## Selection of a crystal with a given longitudinal speed of sound from a set of crystals that contain sulfur

The task is to identify which of 12 crystals that contain sulfur has a longitudinal speed of sound of 5.25 km/s within 0.10 km/s. Candidates are calculated one after another with PBEsol, using the unnamed code.

The volume per atom of each candidate, known from earlier calculations, is listed in the following table.

```
candidate     structure  volume per atom (Å³)
InAgSeS            P3m1                  20.4
CdHg2SeS2        Cmc2_1                  26.2
TiSiS4         I4_1/amd                  18.8
Mg2Zn2SeS3         P3m1                  21.6
Be3CuS4           P-43m                  14.9
Al2GaAg3S6         P31m                  18.0
ZnGa2CdCu2S6         P1                  19.4
Ge3SnSe2S6           P1                  25.5
Ba5SeS4            C2/m                  32.4
CdSnSeS             R3m                  23.0
CdPb5S6            C2/m                  24.7
MgCd5SeS5          P31m                  24.9
```

Among crystals that contain sulfur, earlier results indicate that the longitudinal speed of sound is mostly lower where the volume per atom is larger. This trend was used in selecting candidates.

1. The first candidate is Ba5SeS4, for which a longitudinal speed of sound of 4.14 km/s is obtained.
2. This result is too low, so a crystal with a smaller volume per atom is taken next: CdHg2SeS2, with a volume per atom of 26.2 Å³. It gives 3.34 km/s.
3. The result for CdHg2SeS2 departs from the target despite the rule of thumb. Since the volume per atom is evidently not all that matters, the search is continued with the remaining candidates. With the result below the target, ZnGa2CdCu2S6 is selected next for its smaller volume per atom of 19.4 Å³. This yields 5.18 km/s.

This is within the tolerance of the target, 5.25 km/s, and this crystal is therefore identified as the one sought. The search ended after three runs.